Screening sheets that contain sulfur for a target effective electron mass

Which of 11 sheets that contain sulfur has an effective electron mass of 0.32 mₑ, within 0.01 mₑ? We calculate the effective electron mass one candidate at a time with LDA in SIESTA. The geometries used here come from earlier relaxations with r2SCAN+D3(BJ). For each candidate, the minimum direct gap is already known from earlier calculations:

```
candidate          form  minimum direct gap (eV)
W2Se3S     single layer                     1.66
In2SeS         3 layers                     0.90
HfSeS          3 layers                     0.58
PtSn2S6        2 layers                     1.65
ZrS2           3 layers                     1.50
Hf2Se3S        2 layers                     0.60
ZrHfTiS6   single layer                     1.01
WMoSeS3    single layer                     1.73
SnSeS      single layer                     1.36
W4Se7S     single layer                     1.63
Sb4Se3S3   single layer                     1.20
```

For sheets that contain sulfur, earlier results suggest that the effective electron mass is mostly larger where the minimum direct gap is larger, and the search follows this trend. Our first calculation, for Hf2Se3S, yields 0.35 mₑ. The value is above the target. The next candidate should have a smaller minimum direct gap. HfSeS has 0.58 eV, and it gives 0.33 mₑ. With this result the crystal meets the target of 0.32 mₑ, and we stop after two runs.